Screening crystals of space group C2 by band gap

Target: a band gap of 3.59 eV, within 0.20 eV. Candidates: 10 crystals of space group C2. I calculate them one by one with r2SCAN, in GPAW. The mean atomic mass of each candidate is already known:

| candidate | mean atomic mass (u) |
|---|---|
| Zr2Ti2Si5Ge3 | 53 |
| V4Pd5Pt3 | 110 |
| Ga2In3As5 | 86 |
| HfSi2O6 | 37 |
| SnC3O8 | 24 |
| Cd2Sn2AsP3 | 79 |
| Ge4PbO9 | 46 |
| ZrTi3Si4Ge4 | 53 |
| Pd7PtMo4 | 110 |
| MgZnFe2F10 | 28 |

Earlier results for crystals of space group C2 show that those with a higher mean atomic mass mostly have a smaller band gap. I use this to choose candidates.

1. Starting with Zr2Ti2Si5Ge3: 0.00 eV.
2. That is below the target. Next is SnC3O8, with a lower mean atomic mass of 24 u. Result: 3.69 eV.

So this is the one, and I stop here.